# Searching crystals that contain caesium for a wanted value of formation energy

Out of 11 crystals that contain caesium, the aim was to find one with a formation energy of -1.2254 eV/atom, allowing 0.0600 eV/atom. Candidates were calculated one after another with r2SCAN in the unnamed plane-wave code. The table below lists the volume per atom of each candidate, taken from earlier calculations.

```
candidate,structure,volume per atom (Å³)
Cs6BrCl3O,R-3c,40.01
Cs2Pb2Br3Cl3,P-4m2,39.28
Cs2InAgBr3Cl3,Cmmm,32.24
Cs4GeSnI11Cl,Cm,44.40
CsVI3,P6_3/mmc,40.59
CsInS2,I4/mcm,30.68
Cs3SrPb2Cl9,P-3m1,36.61
Cs2NaCoF6,R-3m,16.92
Cs3RbPb4Br12,Pm,37.88
CsLiTa2O6,Fm-3m,13.07
Cs3La2LuS6,C2/m,31.18
```

Among crystals that contain caesium, earlier results showed that the formation energy was mostly higher where the volume per atom was larger. The search followed this trend.

Starting with CsLiTa2O6, we found a formation energy of -2.6611 eV/atom. Since the value was below the target, the search moved to a larger volume per atom with Cs6BrCl3O, at 40.01 Å³, which gave -1.9372 eV/atom. The value lay below the target, so the search moved to a larger volume per atom. For Cs4GeSnI11Cl, with 44.40 Å³, the calculation gave -1.2018 eV/atom. This crystal fell within the tolerance, so the search was complete after three runs.